Selecting one of the crystals that contain antimony by band gap

Among 12 crystals that contain antimony, one is sought whose band gap equals 3.89 eV to within 0.07 eV. Calculations with PBE+D3 in CP2K are made for a single candidate at a time. Each candidate's mean atomic mass is known beforehand and is given in the table below.

| candidate | structure | mean atomic mass (u) |
|---|---|---|
| Al3GaSbAs2P | Pm | 56.7 |
| AlIn3SbAs3 | R3m | 89.7 |
| Al2Ga3Sb3N2 | Imm2 | 65.6 |
| Sb4Te3Se2S | Cm | 106.0 |
| AlSb | zinc blende | 74.4 |
| Bi4Sb4Te5SeS6 | Pm | 111.6 |
| Ga4SbAs3 | P-43m | 78.2 |
| AlGaSbP | Pmm2 | 62.4 |
| MgSbSe3 | R-3 | 76.6 |
| Si3Sb2O9 | P6_3/m | 33.7 |
| Ba2SbPO6 | Fm-3m | 52.3 |
| BaSb2 | P6/mmm | 127.0 |

The choice is guided by earlier results for crystals that contain antimony, in which a higher mean atomic mass usually accompanies a smaller band gap.

Al2Ga3Sb3N2 is taken first, and its band gap is 0.00 eV. This is too low, so a crystal with a lower mean atomic mass comes next: Si3Sb2O9, whose mean atomic mass is 33.7 u. It gives 3.93 eV. This is the crystal that was sought, and the search ends here.